The question here is which of 13 point defects in crystals that contain boron has a substitution energy of 1.4 eV, within 0.1 eV, where the substitution energy is calculated with r2SCAN in the unnamed code one candidate at a time. For each candidate, the change in volume per atom is known from earlier work, and the table below summarises it.

| candidate | crystal structure | defect | change in volume (%) |
|---|---|---|---|
| LaCd2Ru2B | P4/mmm | Ir-doped, cell of 24 atoms | 0.029 |
| W2B | I4/mcm | Ga-doped, cell of 24 atoms | 2.996 |
| Ta3Ru5B2 | P4/mbm | Hf-doped, cell of 40 atoms | 0.388 |
| BaGeB2O6 | R-3 | Al-doped, cell of 70 atoms | -0.269 |
| Mo3B2 | P4/mbm | Ga-doped, cell of 30 atoms | 2.820 |
| BaBBiS4 | P-1 | Zn-doped, cell of 42 atoms | -0.090 |
| ZrB2 | P6/mmm | Sc-doped, cell of 54 atoms | -0.163 |
| ThIr3B2 | P6/mmm | Ru-doped, cell of 36 atoms | -0.168 |
| AlGaInBSb4 | Cm | Ge-doped, cell of 32 atoms | 0.503 |
| SiB3 | Imma | Zn-doped, cell of 64 atoms | 1.585 |
| AlGaW2B2 | Amm2 | Ge-doped, cell of 30 atoms | 0.217 |
| B2PN | P3m1 | Ge-doped, cell of 36 atoms | 0.474 |
| Ta2VB6 | R-3m | Mo-doped, cell of 36 atoms | 0.753 |

Earlier results for point defects in crystals that contain boron show that those with a larger change in volume per atom mostly have a higher substitution energy, and this guides which candidate to try next.

The first candidate is Sc-doped ZrB2, and its substitution energy comes out as 0.1 eV. Because the result is too low, we choose Ge-doped AlGaInBSb4 next, whose change in volume per atom of 0.503 % is larger. Its value is 0.9 eV. A straight line through the last two results puts the target at a change in volume per atom of about 0.919 %. Of the remaining candidates, Mo-doped Ta2VB6 comes nearest with 0.753 %, and it gives 1.4 eV. This crystal meets the tolerance, and the search closes after three runs.